Using PBEsol in the unnamed plane-wave code, we go through 11 crystals that contain hafnium one at a time, looking for a maximum zone-centre phonon frequency without LO shift of 699.9 cm⁻¹ within 20.0 cm⁻¹. Here are the candidates with their known mean atomic mass:

```
candidate           mean atomic mass (u)
ZrHfRuN3 (P3m1)                       69
HfNbV2N4 (P4/mmm)                     54
Hf2Pb3O7 (I4/mmm)                     91
LiHf2 (I4/mmm)                       121
Zr3HfO8 (I-42m)                       48
HfV2C3 (P-3m1)                        53
Lu2Hf2O7 (Fd-3m)                      74
Hf2GaC (P6_3/mmc)                    110
Ba2HfPbO6 (I4/m)                      76
HfRh3 (Cu3Au type)                   122
HfGe5N8 (R-3m)                        47
```

Earlier results give a guide for crystals that contain hafnium: when the mean atomic mass is higher, the maximum zone-centre phonon frequency without LO shift is mostly lower.

We begin with HfRh3, which gives 209.8 cm⁻¹. Too low, so we move to a lower mean atomic mass and try HfGe5N8 (47 u), which gives 833.5 cm⁻¹. The last two results, joined by a straight line, suggest a mean atomic mass of about 63 u. Nearest among the rest is ZrHfRuN3 with 69 u, and it comes out at 588.1 cm⁻¹. Going by a straight line through the last two points, a mean atomic mass of about 59 u should hit the target. The nearest candidate left is HfNbV2N4 (54 u), giving 654.7 cm⁻¹. Since the result is below the target, we pick Zr3HfO8, with a lower mean atomic mass of 48 u. Result: 691.2 cm⁻¹. Zr3HfO8 meets the target with 691.2 cm⁻¹, after five runs in total.